### The pressure at which NaCl (rock salt) reaches a given minimum direct gap

The question here is what pressure brings the minimum direct gap of NaCl (rock salt) to 5.83 eV, within 0.05 eV. Runs with PBE+D3(BJ) in SIESTA are used to find it. The data set contains runs for 0, 2, 4, 6 and 8 GPa, and for no other settings.

The first setting tried is 2 GPa, and the result is 5.57 eV. Too low so far. A second point is needed to find the direction, and the run at 0 GPa gives 5.30 eV. Following a straight line through the two most recent runs, the target would be met at roughly 3.9 GPa. At 4 GPa, the nearest setting, the result is 5.80 eV. Since this falls within the tolerance, the search is complete.